10 films with (10-10) faces. Looking for an ionisation energy of 3.604 eV (within 0.100 eV). One calculation per candidate, PBEsol in Quantum ESPRESSO. Earlier calculations give the band gap of each candidate. They are listed below.

```
candidate         crystal structure                     film  band gap (eV)
Ga3AsP2(10-10)                    –  10 Å, As at the surface          0.908
ScGaN2(10-10)                  R-3m                    5.4 Å          0.906
BeO(10-10)                 wurtzite                    9.3 Å          5.719
ScIn3N4(10-10)                    –  12 Å, Sc at the surface          0.709
CdSe(10-10)                       –  15 Å, Se at the surface          0.977
Ge(10-10)                  P6_3/mmc          6.9 Å, H-capped          0.874
AlInO3(10-10)              P6_3/mmc                    5.6 Å          1.588
CdTe(10-10)                wurtzite                   15.8 Å          1.100
CsRbCl2(10-10)                P-3m1                   12.0 Å          4.529
AlInCu2O4(10-10)              P-3m1                    8.0 Å          0.460
```

For films with (10-10) faces, a larger band gap mostly goes with a higher ionisation energy. That is from earlier results. We use it to pick the next candidate. Started with CdTe(10-10). Got 5.255 eV. The value is too high. With a smaller band gap of 0.709 eV, ScIn3N4(10-10) is next and gives 3.648 eV. This is the crystal we were looking for. The search ends.